Aim: find which of 10 crystals that contain nitrogen reaches a band gap of 4.897 eV, give or take 0.200 eV. Method rSCAN, program Quantum ESPRESSO, one crystal at a time. The structures were relaxed beforehand with r2SCAN, not with the method used here.

The mean atomic mass of each candidate, known before the search:

```json
[
  {"candidate": "TiNb2MoN4 (P3m1)", "mean atomic mass (u)": 48.2},
  {"candidate": "Si3N4 (P6_3/m)", "mean atomic mass (u)": 20.0},
  {"candidate": "Sc5BN6 (P3m1)", "mean atomic mass (u)": 26.6},
  {"candidate": "ZrCdN2 (P3m1)", "mean atomic mass (u)": 57.9},
  {"candidate": "Ba3NaN (P6_3/mmc)", "mean atomic mass (u)": 89.8},
  {"candidate": "CrN (P6_3/mmc)", "mean atomic mass (u)": 33.0},
  {"candidate": "Al2PN (P-3m1)", "mean atomic mass (u)": 24.7},
  {"candidate": "HfWN (Cm)", "mean atomic mass (u)": 125.4},
  {"candidate": "BaZrN2 (P4/nmm)", "mean atomic mass (u)": 64.1},
  {"candidate": "CaCN2 (P6_3/mmc)", "mean atomic mass (u)": 20.0}
]
```

In earlier results for crystals that contain nitrogen, mean atomic masses and band gaps mostly move in opposite directions, a higher mean atomic mass with a smaller band gap. That guides which candidate I try.

First candidate: Sc5BN6. Its band gap comes out as 1.603 eV.

Too low, so next a crystal with a lower mean atomic mass: Si3N4, at 20.0 u. It gives 5.006 eV.

That is within tolerance: Si3N4 gives 5.006 eV. Total: two runs.